Calculations at the LDA level with ABINIT were used to find the biaxial strain in the (001) plane for which the mean nearest-neighbour distance of CoNiSiSn (P4mm) equals 2.325 Å to within 0.001 Å. The available settings are restricted to -1.5, -1, -0.5 and 0 %.

The search was started at 0 %, where 2.332 Å was found.

The value obtained so far was too high. Since stretching a crystal usually moves its atoms apart, the search moved to -0.5 %, which gave 2.328 Å.

A linear estimate based on the last two results places the target near -0.87 %. The closest available setting is -1 %, at which 2.325 Å was obtained.

This is within the tolerance, and the search was therefore ended.